The question is which biaxial strain in the (001) plane gives Nb2RuWO8 (Cmm2) a density of 7.02 g/cm³, within 0.01 g/cm³. It is answered by calculations with PET-OMat-S, carried out in UPET 0.3.1. Calculations are available only at the following settings: -1, 0, +1 and +2 %.

The first setting tried is 0 %, and the value there is 6.98 g/cm³. The next run uses -1 % and gives 7.02 g/cm³. This choice follows from the value so far being too low, since stretching a crystal usually lowers its density. As this falls within the tolerance, the search is complete.